I looked for the biaxial strain in the (001) plane at which the net spin moment per atom of Co2NiSn2S2 (C2/m) comes to 0.170 μB, within 0.005 μB, using PBE in GPAW. The available settings for runs are -2.25, -1.5, -0.75 and 0 %, and no others.

Run one, at 0 %: 0.233 μB.

With the first run at the limit of the range giving a value that was too high, every remaining setting lies on one side of it. Next in line was -1.5 %, which gave 0.171 μB.

The result is within the tolerance. The search is finished after two runs.